Selecting from crystals of space group Cm by maximum zone-centre phonon frequency without LO shift

The question was which of 15 crystals of space group Cm came to a maximum zone-centre phonon frequency without LO shift of 1225.4 cm⁻¹, within 30.0 cm⁻¹. Candidates were calculated one after the other with PET-MAD-S 1.6 in UPET.

Listed below is the mean atomic mass of each candidate, known in advance.

```
candidate	mean atomic mass (u)
Ta3VO10	53.8
Si3PbC4	42.4
Rb2K2Se3S3	58.2
Au4Pb2SbP3	141.7
InBPN	42.7
Ge2Bi2S5	80.4
Mg6Te5Se	71.9
Mg2ZnCdS4	44.3
PtGe4Te3Se2	102.6
Al3B3PN5	17.9
Sc3GaP4	41.1
AlGa2SbN2	52.7
Zn3Hg5Se4S4	102.7
In2B2PN3	40.5
Li4Cu3Au3Ge2	79.5
```

Guide for the choice: in earlier results for crystals of space group Cm, those with a higher mean atomic mass mostly had a lower maximum zone-centre phonon frequency without LO shift. A first calculation on In2B2PN3 gave a maximum zone-centre phonon frequency without LO shift of 1133.8 cm⁻¹. To bring the value up toward the target, a lower mean atomic mass was tried: Al3B3PN5, at 17.9 u, which gave 1226.5 cm⁻¹. Its result lay within the tolerance, so this was the crystal looked for. The search ended after two runs.